This search looked for the pressure that brought the density of states near the Fermi level of MoPBr (P-6m2) to 0.820 states/eV per atom, within 0.006 states/eV per atom, using PBE+D3(BJ) calculations in GPAW. Only 0, 1.5, 3 and 6 GPa were available as settings for the runs.

The first run, at 1.5 GPa, gave 0.854 states/eV per atom. Since the result was too high and a single run did not show the direction, 3 GPa was tried next. The value there was 0.821 states/eV per atom. Since this lay within the tolerance, the search was complete.